At which strain along [11-20] under uniaxial stress does the transverse strain of Nb2C (CdI2 type) reach 0.197 %, within 0.050 %? Calculations with PBE in GPAW 26.7.0 are used to find out. For this, the options are -1.5, -0.75, +0.75 and +1.5 %, with nothing outside that list.

The first run, at −1.5 %, gives 0.428 %.

−0.75 % comes next, because the value is too high and a crystal that is stretched in one direction usually shrinks across it. This run gives 0.230 %. This is close enough to 0.197 %, and the search ends.